The question is at which pressure the lattice parameter a of BaCa2Ti3O9 (Cmmm) reaches 5.531 Å, within 0.003 Å. I answered it with PBE calculations in Quantum ESPRESSO 7.5. The choice is limited to 0, 1.5, 3, 4.5 and 6 GPa, so any answer has to be one of those.

A first calculation at 0 GPa comes out at 5.575 Å. The value so far is too high. Since pressure usually shortens the lattice parameters, the next setting to try is 1.5 GPa, and that gives 5.559 Å. From the last two results, a straight line hits the target at roughly 4.1 GPa. The nearest setting, 4.5 GPa, gives 5.530 Å. That meets the target within the tolerance, and the search ends here.

For reference, here are all the runs described above, in the order they were made:

```
pressure (GPa)  a (Å)
0               5.575
1.5             5.559
4.5             5.530
```